The search covers 11 crystals of two elements. The goal is an effective electron mass of 0.371 mₑ within 0.010 mₑ, calculated for each candidate in turn with PBE+D3(BJ) in GPAW. A separate PBEsol relaxation fixed the crystal structures before this step.

Earlier calculations give the minimum direct gap for every candidate. We collect these values in the following table.

| candidate | structure | minimum direct gap (eV) |
|---|---|---|
| Al7Te10 | R32 | 1.5 |
| BeO | wurtzite | 7.6 |
| CdSe | wurtzite | 0.7 |
| SiO2 | P3_121 | 6.2 |
| Ga2S3 | Cc | 1.9 |
| AlN | zinc blende | 4.2 |
| BN | zinc blende | 8.9 |
| In2S3 | Cc | 1.6 |
| BeTe | wurtzite | 3.0 |
| GaN | wurtzite | 2.1 |
| BeTe | zinc blende | 3.8 |

For crystals of two elements, previous calculations show that minimum direct gap and effective electron mass mostly rise together. A larger minimum direct gap thus points to a larger effective electron mass, and we choose accordingly.

The first candidate is SiO2, and its effective electron mass comes out as 0.501 mₑ. That is too high, so the next candidate has a smaller minimum direct gap: AlN, with 4.2 eV. It gives 0.365 mₑ. AlN meets the target with 0.365 mₑ, after two runs.